The task: find the pressure at which AlB3N4 (Pmm2) has an effective electron mass of 0.66 mₑ, give or take 0.01 mₑ. Each trial is a PBE+D3(BJ) calculation run in VASP. Keep in mind that results can be obtained for 0, 2, 4 and 8 GPa only, so those are the settings we can check.

At 0 GPa, the first calculation gives 0.85 mₑ. We began at one end of the range and got a value above the target. The search can only continue in one direction now. Trying 2 GPa gives 0.74 mₑ. From the last two results, a straight line suggests about 3.5 GPa. So we try 4 GPa, the nearest available setting. The result is 0.66 mₑ. This is within the tolerance, so the search ends here.